The question here is at which strain along [0001] under uniaxial stress the volume per atom of Si3Ge (P3m1) reaches 20.518 Å³, within 0.010 Å³. We answer it with PBEsol calculations in Quantum ESPRESSO. Calculations are possible at -1.5, -1, -0.5 and 0 %, and at no other settings.

We start at 0 % and get 20.591 Å³. Running −1 % next gives 20.446 Å³. This setting was chosen because the value was too high and stretching a crystal usually gives it more volume.

Drawing a straight line through the last two points puts the target near −0.50 %. We run at −0.5 %, the closest setting we can use, and get 20.518 Å³. So −0.5 % is the setting we were looking for, with a value of 20.518 Å³, found in three runs.